This section asks one question. What biaxial strain in the (001) plane gives Si5Ge3C2 (I-4m2) a density of 3.90 g/cm³, within 0.01 g/cm³? Runs with PBEsol in VASP 6.6.1 settle it. Only the settings 0, +1, +2 and +3 % are available for runs.

The search begins at +3 %, with a result of 3.81 g/cm³. The value so far is too low. It is known that stretching a crystal usually lowers its density. The next run therefore used +2 % and gave 3.86 g/cm³. The last two runs suggest, on a straight line, about +1.2 %. So the next run is at +1 %, the nearest setting. It gives 3.90 g/cm³. This is within the tolerance, and the search ends.